Here I determine, with PBEsol calculations in VASP, the biaxial strain in the (001) plane at which OsSe2 (Pa-3) has a density of 11.31 g/cm³ within 0.04 g/cm³. Runs were possible only at -3.6, -2.4, -1.2 and 0 %, so the answer is limited to these settings.

Starting at 0 %, I get 11.02 g/cm³. Because stretching a crystal usually lowers its density and the current value is too low, the next setting to try is -1.2 %. It gives 11.23 g/cm³.

The last step helped but not enough, so I go on to -3.6 %, which gives 11.65 g/cm³. The target lies between the results at -3.6 % and -1.2 %, so I try -2.4 %, which lies between them. It gives 11.44 g/cm³. The closest result I obtained is 11.23 g/cm³, for -1.2 %. It is not within the tolerance of the target. The neighbouring settings -2.4 % and -1.2 % bracket 11.31 g/cm³, and a straight line between their results crosses it at about -1.7 %.

All runs mentioned so far are summarized below, in the order they were done.

```
strain (%)	density (g/cm³)
0	11.02
-1.2	11.23
-3.6	11.65
-2.4	11.44
```